For Al2InN3 (P-3m1), the goal is a mean nearest-neighbour distance of 1.936 Å within 0.005 Å, and PET-OMat-S calculations in UPET 0.3.1 are used to find the thickness of a film with (10-10) faces that achieves it. Runs were possible at 5.2, 7.9, 10.5 and 13.1 Å and at no other settings, which limits the question to these points.

Starting at 13.1 Å, the calculation returns 1.984 Å. With the first run at a limit of the range and its value too high, the search could move in one direction only. It turned next to 7.9 Å, and the result was 1.939 Å. The value is therefore acceptable, and the search concludes after two runs in total.